The question is which of 10 crystals of space group I4/mmm reaches a maximum zone-centre phonon frequency without LO shift of 228.3 cm⁻¹, within 10.0 cm⁻¹. Candidates are calculated one after another using PET-OMat-S in UPET 0.3.1.

Candidates with their known mean atomic mass:

```
candidate   mean atomic mass (u)
Cu3AuCl4                   66.18
Ti2VN3                     31.45
Al4Co2CuRu                 48.80
Ti2Nb3N5                   44.45
NiAgRh2                    93.10
ZrCu2Si2                   54.90
TiMn2Ga5                   63.29
Cu8W                       76.91
MgFe2B2                    31.52
InNi3                      72.72
```

Guide for the choice: in earlier results for crystals of space group I4/mmm, mean atomic mass and maximum zone-centre phonon frequency without LO shift mostly move in opposite directions, a higher mean atomic mass with a lower maximum zone-centre phonon frequency without LO shift.

Starting with Ti2VN3: 587.5 cm⁻¹.

The value lies above the target. A higher mean atomic mass is called for, and InNi3, at 72.72 u, gives 251.2 cm⁻¹.

A linear estimate from the last two results points to a mean atomic mass near 75.53 u. The closest remaining candidate is Cu8W, at 76.91 u, which gives 258.8 cm⁻¹.

The result for Cu8W moved away from the target, against the rule of thumb, so the mean atomic mass is not all that counts. The search goes on. Since the value is too high, NiAgRh2 is tried next for its higher mean atomic mass of 93.10 u. It gives 231.9 cm⁻¹.

Done. NiAgRh2 gives 231.9 cm⁻¹, within range of 228.3 cm⁻¹, after four runs.